Here I looked for the strain along [11-20] under uniaxial stress that gives ZnO (wurtzite) a transverse strain of 0.53 %, allowing a deviation of 0.06 %. All runs used PBEsol in the unnamed plane-wave code. One thing to be aware of is that the setting cannot be varied freely. Runs are possible at -1.5, -0.75, +0.75 and +1.5 % and at no other values.

At +1.5 %, the starting point, the result is -0.56 %. The current result is too low, and a crystal that is stretched in one direction usually shrinks across it. Putting those two together, the next setting to try was -0.75 %. It gave 0.28 %. If the value changed linearly, the target would be reached near -1.42 %. So the next run is at -1.5 %, the nearest setting available, giving 0.54 %. This is close enough to the target of 0.53 %, and the search ends after three runs.